Which of these 9 crystals that contain tin reaches an effective electron mass of 0.16 mₑ, within 0.02 mₑ? Candidates are calculated singly with PBEsol in the unnamed code. Below, band gap for each candidate, taken from earlier calculations.

```
candidate	band gap (eV)
NaGaSnS4 (I-4)	2.4
Sc2Sn2O7 (C2/m)	2.8
WSnO5 (Cm)	2.1
Tl2SnCl6 (Fm-3m)	2.3
Si2SnCO8 (P3m1)	2.7
Zr2HfSnSe2O6 (Fmm2)	1.3
Cs2SnBr6 (Fm-3m)	1.3
LaTaSn2O6 (Pmm2)	1.0
Si5Sn3 (P-43m)	0.4
```

Earlier results for crystals that contain tin show that a larger band gap mostly goes with a larger effective electron mass. This guides the choice.

The search begins with Sc2Sn2O7, giving 0.47 mₑ. The result is above the target, so we move to a smaller band gap and take WSnO5, at 2.1 eV. Result: 1.65 mₑ. WSnO5 goes the wrong way, contrary to the rule of thumb. So band gap is not the whole story. We go on. Since the value is too high, LaTaSn2O6 follows, its band gap being smaller at 1.0 eV. It yields 0.38 mₑ. To bring the value down, we choose a smaller band gap. Si5Sn3 has 0.4 eV and gives 0.17 mₑ. This is the one looked for. It agrees with 0.16 mₑ within the tolerance.